The search concerned CaLi2GeO4 (I-42m): at which biaxial strain in the (001) plane would its mean nearest-neighbour distance be 1.920 Å, within 0.002 Å? It was carried out with PBEsol in VASP 6.6.1. No settings other than 0, +1.5, +3 and +4.5 % could be used for the runs.

Starting at +1.5 %, the calculation gave 1.905 Å.

The current result was too low. As stretching a crystal usually moves its atoms apart, the setting was moved to +3 %, where the value came out at 1.919 Å. This result met the target of 1.920 Å within the tolerance, which ended the search after two runs.